### Choosing one of the crystals of space group P6_3mc by its density

My aim was to find a crystal among 10 crystals of space group P6_3mc with a density of 6.5 g/cm³, allowing a deviation of 0.3 g/cm³. Each candidate was calculated separately with MACE-MPA-0 in MACE 0.3.16.

The candidates and their known mean atomic mass are given in the following table.

```
candidate  mean atomic mass (u)
GaAl3N4                   25.84
Sr3GaPO7                  39.63
MgCu6O4                   42.69
NdAuPb                   182.80
Sc5C3N                    30.54
ScAl2N3                   23.49
Ga3PN2                    44.69
CaGe2                     61.78
Cd2HgS3                   86.93
SmAuSn                   155.35
```

I chose the next candidate based on earlier results for crystals of space group P6_3mc, where a higher mean atomic mass usually comes with a higher density.

For Ga3PN2, the first candidate, I got a density of 5.2 g/cm³. Because the result was too low, I looked for a higher mean atomic mass and chose Cd2HgS3 at 86.93 u. I got 5.4 g/cm³. This was too low, so I chose a crystal with a higher mean atomic mass next: SmAuSn, whose mean atomic mass is 155.35 u. It gave 10.4 g/cm³. In the end, the search gave no crystal in the range I needed. My results and the search rule placed the wanted mean atomic mass between 86.93 u and 155.35 u, and none of the candidates still open to me has a value there. The nearest result I obtained belongs to Cd2HgS3, with 5.4 g/cm³.